## The band gap of crystals that contain gallium: locating a match

Among 9 crystals that contain gallium, which one has a band gap of 3.538 eV (within 0.050 eV)? We compute candidates singly with LDA in GPAW. All structures were relaxed with PBE before these calculations. The mean atomic mass is known beforehand for every candidate, as the table shows.

```
candidate           mean atomic mass (u)
AlGa3Bi3P (Cm)                       112
AlGaWO6 (P-42_1m)                     42
Al2Ga2As3N (Cm)                       54
Ga2Pt3Sb2 (C2/m)                     138
Al3Ga3As2N4 (Cm)                      41
Ga2Ag2TeS3 (C2)                       72
Ti4Ga2Fe5Co (Amm2)                    56
ScGaO3 (R3c)                          33
Al2GaAs2P (P3m1)                      51
```

Earlier results on crystals that contain gallium guide the search. In that group, crystals whose mean atomic mass is higher mostly have a smaller band gap.

1. The search begins with Al3Ga3As2N4 and obtains 0.000 eV.
2. Too low, so we turn to a lower mean atomic mass and pick ScGaO3 (33 u). The result is 3.527 eV.

With this the target 3.538 eV is reached, and this crystal is our answer. The search uses two runs.